Exercise: find the biaxial strain in the (001) plane for which the mean nearest-neighbour distance of Sc2InN3 (Immm) equals 2.2882 Å to within 0.0030 Å. We use RPBE, as implemented in SIESTA 5.4.2. The allowed settings are -2.4, -1.2, 0, +1.2 and +2.4 %, and no others.

The first run is at 0 %. It gives 2.2630 Å. Physics helps here: stretching a crystal usually moves its atoms apart. The current value is too low. So we move to +1.2 %. Its result is 2.2743 Å. We draw a straight line through the last two results. It meets the target near +2.7 %. We run at +2.4 %, the closest setting, and get 2.2865 Å. The tolerance is met. The search took three runs.